## Search over biaxial strain in the (0001) plane for the target volume per atom of Ge (P6_3/mmc)

The task is to determine the biaxial strain in the (0001) plane that brings the volume per atom of Ge (P6_3/mmc) to 25.0 Å³ within 0.1 Å³. All runs use GFN1-xTB in tblite. Runs are available only at the following settings: -1, 0, +1 and +2 %.

At 0 %, the first result is 24.4 Å³. Value so far: too low. Known behaviour: stretching a crystal usually gives it more volume. Next setting: +2 %, result 25.0 Å³. The target of 25.0 Å³ is met within tolerance, and the search stops here.